### The hunt for a set mean nearest-neighbour distance among crystals that contain silver

The search here runs through 12 crystals that contain silver, looking for a mean nearest-neighbour distance of 2.68 Å within 0.02 Å. Each candidate is calculated in turn with r2SCAN, using VASP. Already on hand for all candidates is the mean atomic mass, given below.

| candidate | structure | mean atomic mass (u) |
|---|---|---|
| Ag3BiSe4 | C2/m | 106.06 |
| Zn2AlAgSe4 | I-42m | 72.69 |
| AlGaAg2Te4 | Pc | 102.86 |
| Ag3O4 | P2_1/c | 55.37 |
| InAgSe2 | P3m1 | 95.16 |
| AgGaS2 | I4/mcm | 60.43 |
| InAg3Au | R3m | 127.08 |
| CuAgBr2 | P4/mmm | 82.81 |
| SrAg2S2 | P-3m1 | 73.50 |
| InCu2Ag | F-43m | 87.45 |
| CuAg2AsS4 | Ama2 | 60.31 |
| LiAg2Sn | Pm-3m | 85.35 |

Among crystals that contain silver, a higher mean atomic mass has mostly gone together with a larger mean nearest-neighbour distance in earlier results, and that pattern guides the search.

The search starts with Zn2AlAgSe4, which gives 2.44 Å.

Below the target, then. Next in line is InAgSe2, chosen for its higher mean atomic mass of 95.16 u, and it gives 2.58 Å.

Joining the last two results with a straight line points to a mean atomic mass of roughly 111.21 u. That makes Ag3BiSe4, with 106.06 u, the next choice. It returns 2.68 Å.

This is the crystal the search was looking for, found after three runs.